The task is to find, among 10 silicon-doped crystals that contain phosphorus, a crystal with a substitution energy of 0.9 eV to within 0.1 eV. Each candidate is calculated in turn with PET-OMat-S in UPET 0.3.1.

The change in volume per atom of each candidate is known from earlier calculations and is listed in the following table.

| candidate | crystal structure | defect | change in volume (%) |
|---|---|---|---|
| AlP | wurtzite | Si-doped, cell of 36 atoms | 1.0 |
| In3SbP2 | P3m1 | Si-doped, cell of 24 atoms | −2.5 |
| BPO4 | I-4 | Si-doped, cell of 30 atoms | 5.6 |
| Ga4As3P | P-43m | Si-doped, cell of 32 atoms | −0.3 |
| Al3Ga2InP6 | Cm | Si-doped, cell of 36 atoms | −0.7 |
| LiMgP | half-Heusler | Si-doped, cell of 48 atoms | 0.6 |
| AlInAsP | R3m | Si-doped, cell of 28 atoms | −2.5 |
| Ga3AsP2 | P3m1 | Si-doped, cell of 24 atoms | 0.8 |
| CdGeP2 | I-42d | Si-doped, cell of 32 atoms | 0.5 |
| Ga3In3As5P | R3 | Si-doped, cell of 48 atoms | −1.2 |

Previous results for silicon-doped crystals that contain phosphorus suggest that their substitution energy mostly rises with the change in volume per atom, being higher where the change in volume per atom is larger. This relation guided which candidates were tried.

1. The first candidate is Si-doped Ga3AsP2, whose substitution energy comes out as 1.4 eV.
2. The value exceeds the target, so the next candidate has a smaller change in volume per atom. This is Si-doped Al3Ga2InP6, with −0.7 %, and it gives 0.6 eV.
3. Following a linear estimate of about −0.1 % for the change in volume per atom, we choose Si-doped Ga4As3P, the closest remaining candidate at −0.3 %, and obtain 0.9 eV.

Its value matches the target of 0.9 eV within the tolerance, so this crystal is the one the search was looking for.